The target is a lattice parameter a of 3.9901 Å ± 0.0600 Å. Among 10 crystals of the CdI2 type, candidates are calculated one by one using PET-MAD-S 1.6 (UPET). The following table lists the known mean atomic mass of each candidate.

```json
[
  {"candidate": "IrTe2", "mean atomic mass (u)": 149.1},
  {"candidate": "Hg2F", "mean atomic mass (u)": 140.1},
  {"candidate": "RhTe2", "mean atomic mass (u)": 119.4},
  {"candidate": "PtBi2", "mean atomic mass (u)": 204.3},
  {"candidate": "Al2Cu", "mean atomic mass (u)": 39.2},
  {"candidate": "TaW2", "mean atomic mass (u)": 182.9},
  {"candidate": "Al2Ga", "mean atomic mass (u)": 41.2},
  {"candidate": "WMo2", "mean atomic mass (u)": 125.2},
  {"candidate": "Na2F", "mean atomic mass (u)": 21.7},
  {"candidate": "In2F", "mean atomic mass (u)": 82.9}
]
```

For crystals of the CdI2 type, a larger lattice parameter a is mostly found together with a higher mean atomic mass, according to earlier results. Candidates are chosen accordingly.

The search starts with Al2Ga: 2.8668 Å.

The result is too low. Next is a crystal with a higher mean atomic mass: IrTe2, with 149.1 u. It gives 3.9627 Å.

With this result, the crystal matching the target of 3.9901 Å is found.